This search looked for the strain along [010] under uniaxial stress that brought the volume per atom of Zr3Hf2N5 (R-3m) to 11.90 Å³, with a tolerance of 0.01 Å³, using r2SCAN in the unnamed code. Calculations could be carried out only at -0.5, 0, +0.5 and +1 %.

The search began at −0.5 %, which gave 11.84 Å³. Because stretching a crystal usually gives it more volume, a result that was too low indicated which side to search next. The workflow ran +0.5 % and obtained 11.90 Å³. This value was accepted as within the tolerance, which ended the search.